## Finding the biaxial strain in the (001) plane that gives Ga6Sb5As (Cm) a chosen in-plane stress

The biaxial strain in the (001) plane is varied until the in-plane stress of Ga6Sb5As (Cm) comes to −0.866 GPa, within 0.100 GPa. The runs use r2SCAN in VASP 6.6.1. The available settings are -1, -0.5, +0.5 and +1 %, and no others can be run.

At −0.5 %, the first value is −0.633 GPa. The current result is too high, and more stretching needs more tensile stress. The search therefore continues with −1 %, which gives −1.278 GPa. Both −1 % and −0.5 % fall outside the tolerance, although the target of −0.866 GPa lies between their results. They are neighbours, so no setting remains between them. The nearest result is that of −0.5 %, −0.633 GPa. A straight line through the two results meets the target near −0.68 %.